**Selection among films that contain gallium by ionisation energy**

Which of 11 films that contain gallium has an ionisation energy of 7.30 eV within 0.10 eV? Candidates are calculated one at a time with optB88-vdW in SIESTA. Structures: relaxed in advance with PBEsol, not with the method used for these values. For each candidate, band gap is already available from earlier calculations:

| candidate | crystal structure | film | band gap (eV) |
|---|---|---|---|
| GaIn3N4(010) | Cm | 3.4 Å | 1.36 |
| GaIn4P5(100) | Imm2 | 8.2 Å | 1.31 |
| GaP(11-20) | wurtzite | 15.3 Å | 1.39 |
| Al3GaO6(0001) | – | 9 Å, Ga at the surface | 4.06 |
| GaInSbAs(11-20) | P3m1 | 4.3 Å | 1.53 |
| Ga2O3(100) | C2/m | 11.9 Å | 2.15 |
| Al2GaAs3(11-20) | P3m1 | 4.0 Å | 1.90 |
| GaInSbP(11-20) | R3m | 8.4 Å | 0.90 |
| TaGaO4(110) | I4_1/amd | 6.8 Å | 3.10 |
| Ga2InAs3(11-20) | P3m1 | 8.2 Å | 1.14 |
| AlGaO3(10-11) | R-3 | 8.1 Å | 2.78 |

Among films that contain gallium, band gap and ionisation energy mostly rise together in earlier results: a larger band gap goes with a higher ionisation energy. The search uses this.

Al2GaAs3(11-20) is calculated first. Its ionisation energy is 5.56 eV. Since the value falls short of the target, TaGaO4(110) is chosen next for its larger band gap of 3.10 eV. Result: 7.74 eV. From a straight line through the two latest results, the target corresponds to a band gap of about 2.86 eV. The next candidate is AlGaO3(10-11), at 2.78 eV, with a result of 7.44 eV. To bring the value down, a crystal with a smaller band gap is taken: Ga2O3(100), at 2.15 eV. Its result is 7.28 eV. This crystal is the one sought. The search is complete.